Question: at which pressure does the lattice parameter a of MgF2 (fluorite) reach 4.746 Å, within 0.009 Å? Calculations with r2SCAN in the unnamed code answer it. Runs are possible only at 0, 4, 8 and 16 GPa.

A run at 0 GPa opens the search with 4.923 Å. The current result is too high. It is known that pressure usually shortens the lattice parameters. This points to 4 GPa, which gives 4.872 Å. A straight line through the last two results puts the target at roughly 13.9 GPa. At 16 GPa, the nearest setting available, the value is 4.751 Å. The value falls within the tolerance. No further run is needed.